# A target minimum direct gap among crystals that contain aluminium

The aim is to find, among 12 crystals that contain aluminium, one with a minimum direct gap of 3.61 eV, to within 0.10 eV. The minimum direct gap is calculated with r2SCAN in VASP 6.6.1, one candidate at a time. Earlier calculations supply the volume per atom for the candidates, tabulated here.

| candidate | structure | volume per atom (Å³) |
|---|---|---|
| LuYAl2O6 | P2_1/c | 12.1 |
| Al4Sb3P | P-43m | 27.0 |
| AlGa2N3 | R3 | 11.1 |
| LiAlO2 | Pna2_1 | 10.0 |
| Y6ScAlN8 | P2/m | 13.5 |
| AlSb | Pa-3 | 27.1 |
| AlInBN3 | P3m1 | 10.5 |
| Al5SbAs2P2 | Imm2 | 23.1 |
| Al2In5As5P2 | R3m | 26.0 |
| ScAl2N3 | Immm | 9.4 |
| AlGaAg2Te4 | Pc | 30.7 |
| AlCdNO | Pmc2_1 | 12.8 |

Among crystals that contain aluminium, a larger volume per atom has mostly gone with a smaller minimum direct gap in earlier results. The choice follows this.

First comes Al5SbAs2P2. Its minimum direct gap is 1.35 eV. Too low, so the search moves to a smaller volume per atom and takes LuYAl2O6, with 12.1 Å³. The result is 3.56 eV. Close enough to 3.61 eV, so this crystal is the one looked for.